The question is which of 13 crystals that contain oxygen has a longitudinal speed of sound of 5.924 km/s within 0.100 km/s. To answer it, we calculate the longitudinal speed of sound with PBEsol in the unnamed plane-wave code, taking the candidates one by one.

The table below gives the volume per atom of every candidate, taken from earlier calculations.

| candidate | volume per atom (Å³) |
|---|---|
| SnSiO4 (F-43m) | 22.37 |
| ThZr2O6 (C2/m) | 14.44 |
| CdBiO3 (R3) | 14.35 |
| MgCd2O3 (P3m1) | 14.71 |
| Lu2ScAlO6 (C2/m) | 10.98 |
| La2ScAlO6 (C2/m) | 11.89 |
| Ce2CuO4 (I4/mmm) | 12.91 |
| Ba2NbGaO6 (P4/mmm) | 13.08 |
| Ba3InO (Pm-3m) | 31.79 |
| BaTiO3 (cubic perovskite) | 12.51 |
| BaSO4 (Cmcm) | 16.71 |
| ZnCdO2 (Cm) | 13.74 |
| ZnCd5O6 (P31m) | 15.27 |

Among crystals that contain oxygen, a larger volume per atom has mostly gone together with a lower longitudinal speed of sound in earlier results. We use this trend to decide which candidate to try next.

Our first choice is BaSO4, for which we obtain 4.291 km/s. Since the value is too low, the search turns to a smaller volume per atom, choosing Lu2ScAlO6 (10.98 Å³). It gives 5.972 km/s. The result lies close enough to the target of 5.924 km/s, and this crystal is therefore the one sought.